Among 9 crystals that contain manganese, we look for a mean nearest-neighbour distance of 2.084 Å, within 0.040 Å. Calculations with PET-OMat-S in UPET test the candidates one after another.

We already have the mean atomic mass for all candidates:

| candidate | structure | mean atomic mass (u) |
|---|---|---|
| Mn3Pt | P6_3/mmc | 90 |
| MnNi2Sb | P4/mmm | 74 |
| VMnP | P4/nmm | 46 |
| MnB2 | P6/mmm | 26 |
| MnB | Pnma | 33 |
| MgMnGe | P4/nmm | 51 |
| BaCaMn2O6 | P4/mmm | 38 |
| CaMn2Pb2 | I4/mmm | 113 |
| Mn2HgSn | Pmmm | 107 |

The choice is guided by earlier results. In crystals that contain manganese, a higher mean atomic mass mostly comes with a larger mean nearest-neighbour distance.

First up: Mn2HgSn, with a mean nearest-neighbour distance of 2.890 Å.

The value is above the target. Next is MnB, with a lower mean atomic mass of 33 u. It gives 1.987 Å.

Next comes a linear estimate: a mean atomic mass of about 41 u. That points to BaCaMn2O6, whose mean atomic mass is 38 u. It gives 2.107 Å.

Close enough. This is the crystal with a result near 2.084 Å, and no more candidates are needed.